Finding the pressure that gives ZrRu (CsCl type) a set lattice parameter a

Using VASP with PBEsol, we change the pressure for ZrRu (CsCl type) until its lattice parameter a lies within 0.0020 Å of 3.2311 Å. Only 0, 2, 4 and 8 GPa are available as settings for the runs.

At 4 GPa, the first result is 3.2117 Å.

The value so far is too low. Since pressure usually shortens the lattice parameters, the next setting is 0 GPa, which gives 3.2323 Å.

That meets the target 3.2311 Å within the tolerance. Search complete after two runs.

Interpolation between runs puts the exact value of 3.2311 Å at about 0.23 GPa.